## Finding the biaxial strain in the (0001) plane that gives TiAl3C3 (P6_3/mmc) the wanted density

Problem: at which biaxial strain in the (0001) plane does the density of TiAl3C3 (P6_3/mmc) reach 3.48 g/cm³, to within 0.01 g/cm³? We answer this with PBE calculations in VASP. Keep in mind that calculations are available only at -2, -1, 0, +1 and +2 %, so the answer has to be one of these settings.

We start at 0 % and obtain 3.53 g/cm³. So far the result is too high. Recall that stretching a crystal usually lowers its density. Following that, we try +2 % next and obtain 3.43 g/cm³. Drawing a straight line through the last two results, we expect the target at about +1.0 %. The nearest setting we can use is +1 %, and it gives 3.48 g/cm³. This meets the target of 3.48 g/cm³ within the tolerance, so no further runs are needed.

The table below lists all runs described above, in the order in which they were made.

| strain (%) | density (g/cm³) |
|---|---|
| 0 | 3.53 |
| 2 | 3.43 |
| 1 | 3.48 |